We sought the pressure at which Li2TiWO6 (R3) had a mean nearest-neighbour distance of 1.894 Å, within 0.001 Å, and answered the question with PET-OMat-S in UPET 0.3.1. Only the settings 0, 3, 6 and 9 GPa were open to calculation.

The first run, at 0 GPa, gave 1.923 Å. The current result was too high. As pressure usually brings the atoms closer together, the setting was moved to 6 GPa, where the value came out at 1.903 Å. A straight line through the last two runs reached the target at about 8.7 GPa. The nearest available setting was 9 GPa, which gave 1.894 Å. This result met the target of 1.894 Å within the tolerance, which ended the search after three runs.